To find a crystal with an effective electron mass of 0.425 mₑ, within 0.020 mₑ, among 11 crystals of four elements, the candidates are calculated successively with r2SCAN+rVV10 in VASP. These calculations start from structures that had already been relaxed with PBE.

Earlier calculations provide the band gap for every candidate, as given in the following table.

| candidate | band gap (eV) |
|---|---|
| AlGa3InAs5 (R3m) | 0.4 |
| AlGa3InP5 (R3m) | 1.5 |
| MgCd2Te2Se (P3m1) | 0.9 |
| Ba3ZrHf2O9 (P4/mmm) | 3.8 |
| Al2GaInO6 (Cm) | 2.5 |
| HfSi2SnO8 (I-4m2) | 3.2 |
| LaYAl2O6 (I-42m) | 4.2 |
| MgScGaO4 (R3m) | 3.6 |
| AlGa3InN5 (R3m) | 1.1 |
| TaPb2BiO6 (Amm2) | 2.0 |
| CdSi2SnO7 (C2) | 3.1 |

The choice is guided by a trend in earlier results for crystals of four elements: those with a larger band gap mostly show a larger effective electron mass.

For Al2GaInO6, the first candidate, the calculation yields 0.305 mₑ. This result is too low, so a crystal with a larger band gap is taken next: HfSi2SnO8, with a band gap of 3.2 eV. It gives 0.428 mₑ. This identifies the crystal sought, and the search concludes after two runs.